The question here was which of the 14 crystals of space group Pmm2 reaches a transverse speed of sound of 5.284 km/s to within 0.090 km/s. I used PET-OMAD-S in UPET and calculated the candidates one after the other.

Earlier calculations give the volume per atom for every candidate. I list them below.

```json
[
  {"candidate": "TiVGe2", "volume per atom (Å³)": 14.7},
  {"candidate": "TiWSiGe", "volume per atom (Å³)": 14.8},
  {"candidate": "AlGaSbN", "volume per atom (Å³)": 18.2},
  {"candidate": "NbVN2", "volume per atom (Å³)": 9.6},
  {"candidate": "GaCu6Si", "volume per atom (Å³)": 11.8},
  {"candidate": "Ti3NbSi2Ge2", "volume per atom (Å³)": 15.3},
  {"candidate": "Al2Ga2SbAs3", "volume per atom (Å³)": 24.2},
  {"candidate": "ZrTa3Si4", "volume per atom (Å³)": 16.2},
  {"candidate": "Ti3NbSi8", "volume per atom (Å³)": 14.1},
  {"candidate": "GaInSbAs", "volume per atom (Å³)": 28.4},
  {"candidate": "WMoSiC", "volume per atom (Å³)": 12.7},
  {"candidate": "TaVN2", "volume per atom (Å³)": 9.6},
  {"candidate": "AlTlAsP", "volume per atom (Å³)": 24.8},
  {"candidate": "GaCu6Ge", "volume per atom (Å³)": 12.1}
]
```

Among crystals of space group Pmm2, a larger volume per atom mostly goes with a lower transverse speed of sound, according to earlier results. This helped me decide which candidate to try.

I started with GaInSbAs, which gave 2.099 km/s.

To bring the result up, I went to NbVN2, which has a smaller volume per atom (9.6 Å³). Its result was 5.287 km/s.

I took this crystal as the answer, having made two runs.